Selecting one of the crystals that contain aluminium by its effective electron mass

Which of 11 crystals that contain aluminium reaches an effective electron mass of 0.48 mₑ, within 0.02 mₑ? To answer this, I computed the effective electron mass of one candidate at a time with r2SCAN in VASP 6.6.1. For the geometries, I used structures relaxed beforehand with a different method, PBEsol.

Earlier calculations provide the band gap for each of the candidates. These values are collected in the table below.

| candidate | structure | band gap (eV) |
|---|---|---|
| AlGaInAs3 | Cc | 1.12 |
| Al3Ga2Sb2As3 | Cm | 1.18 |
| AlIn2As3 | C222 | 0.89 |
| AlInBN3 | P2_1 | 2.79 |
| Al4AsP3 | R3m | 1.64 |
| Zn3AlGaO6 | R3m | 1.86 |
| Sc2Al3BN6 | Cm | 3.34 |
| Cs2AlInH6 | Fm-3m | 0.67 |
| Al4GaP5 | R3m | 1.84 |
| Zn2Al2CdO6 | R3m | 1.04 |
| AlIn2SbAs2 | Imm2 | 0.45 |

Earlier results for crystals that contain aluminium show that those with a larger band gap mostly have a larger effective electron mass. I used this trend to guide the choice of candidates.

1. I started the search with AlGaInAs3, whose effective electron mass came out as 0.07 mₑ.
2. This is too low, so I turned to a crystal with a larger band gap: Zn3AlGaO6, whose band gap is 1.86 eV. It gave 0.26 mₑ.
3. Drawing a straight line through the two most recent points, I expect the target at a band gap of roughly 2.72 eV. I therefore calculated AlInBN3, whose band gap of 2.79 eV is the closest left, and obtained 0.38 mₑ.
4. With the result too low, I selected Sc2Al3BN6, which has a larger band gap of 3.34 eV. It yielded 1.37 mₑ.

The search did not yield a crystal with the target value of 0.48 mₑ. From the trend in my results and the rule I followed, the band gap of such a crystal should lie between 2.79 eV and 3.34 eV, but no candidate that I have not yet computed falls there. The closest was AlInBN3, with 0.38 mₑ.